Calculations with PBE+D3(BJ) in GPAW are used to find the strain along [100] under uniaxial stress at which BPO4 (I222) has a minimum direct gap of 6.177 eV, within 0.020 eV. No settings other than -1.5, 0, +1.5 and +3 % can be used for runs.

The initial calculation is performed at 0 % and yields 6.322 eV. A second run at −1.5 % is needed, because the first value is too high and one run gives no direction. It yields 6.478 eV. The last two runs, joined by a straight line, point to about +1.4 %. The nearest setting that can be used is +1.5 %, where 6.165 eV is found. This is within the tolerance, and the search ends after three runs.